### Films with (10-10) faces that contain iron: picking one by its maximum atomic spin moment

Among 10 films with (10-10) faces that contain iron, we want the one that reaches a maximum atomic spin moment of 2.244 μB, within 0.050 μB. We compute the maximum atomic spin moment with PBEsol in the unnamed code, one crystal after another. Here is the density of states near the Fermi level for each candidate, taken from earlier calculations.

```
candidate         crystal structure                     film  DOS within 0.2 eV of the Fermi level (states/eV per atom)
Fe2Co3Ge(10-10)               P-3m1                    6.9 Å                                                        0.7
FeRu4(10-10)                      –  12 Å, Fe at the surface                                                        1.1
FeSn(10-10)                  P6/mmm                    7.5 Å                                                        0.9
FeCo8Ni3(10-10)               P-31m                   11.1 Å                                                        1.2
CrFe2(10-10)                  P-3m1                    6.9 Å                                                        1.3
Cr3Fe4Ni2(10-10)                  –  10 Å, Ni at the surface                                                        1.3
HfFeGe(10-10)                 P-62m                   11.2 Å                                                        0.8
FeNi(10-10)                    R-3m                    5.7 Å                                                        1.1
RbFeCl3(10-10)             P6_3/mmc                   12.2 Å                                                        0.6
FePd(10-10)                    R-3m                    3.9 Å                                                        0.9
```

We lean on a trend from earlier results. In films with (10-10) faces that contain iron, the ones with a higher density of states near the Fermi level mostly show a smaller maximum atomic spin moment, and that tells us where to look.

We start with FePd(10-10), and its maximum atomic spin moment comes out at 3.173 μB.

That is too high, so we pick a crystal with a higher density of states near the Fermi level: CrFe2(10-10), at 1.3 states/eV per atom, which gives 2.263 μB.

Here we find it: this is the crystal we are after.